We want the uniaxial stress of ZrTa2C3 (I4/mmm) to come to 10.44 GPa, within 1.00 GPa, and ask which strain along [100] under uniaxial stress achieves this. The answer comes from r2SCAN calculations in VASP. The choice is restricted to -2.4, -1.2, +1.2 and +2.4 %, since these are the only settings at which a run can be made.

We begin at -2.4 % and obtain -12.24 GPa. So far the value is too low. Physics gives a clear hint here: more stretching needs more tensile stress. Following that hint, we move to -1.2 % and obtain -6.02 GPa.

Drawing a straight line through the last two results, we expect the target at roughly +2.0 %. We run at +2.4 %, the closest available setting, and obtain 10.57 GPa. That is close enough to the target of 10.44 GPa, so we stop.